# Finding a crystal with a chosen electron affinity among films with (001) faces

Which of 10 films with (001) faces had an electron affinity of 1.73 eV, within 0.10 eV? To find out, we calculated the electron affinity of one candidate at a time, using LDA in GPAW 26.7.0.

For each candidate, the band gap was available from earlier calculations, and we gathered these values into the table below.

| candidate | crystal structure | film | band gap (eV) |
|---|---|---|---|
| SiGe(001) | Pmma | 11.0 Å, H-capped | 0.97 |
| Sc2AlN3(001) | Cmcm | 4.3 Å | 1.00 |
| SrCa2S3(001) | – | 9 Å, Ca at the surface | 2.32 |
| MgO(001) | – | 8 Å, O at the surface | 3.74 |
| MgZnO2(001) | – | 8 Å, Zn at the surface | 1.48 |
| BaSrSnO4(001) | – | 13 Å, Sr at the surface | 2.86 |
| Ta2O5(001) | C2/m | 13.8 Å | 2.06 |
| Mg2SO(001) | – | 8 Å, S at the surface | 0.40 |
| ZnSnO3(001) | C2/m | 11.6 Å | 1.71 |
| HfWO4(001) | P2_1/c | 5.1 Å | 0.94 |

Among films with (001) faces, a larger band gap had mostly gone together with a smaller electron affinity in earlier results. This pattern helped us decide which candidate to try.

The first candidate was Ta2O5(001), and its electron affinity came out as 4.66 eV. Too high. We moved to a crystal with a larger band gap and chose MgO(001), at 3.74 eV. Its result was 1.79 eV. This was the crystal we had been looking for, so the search stopped here.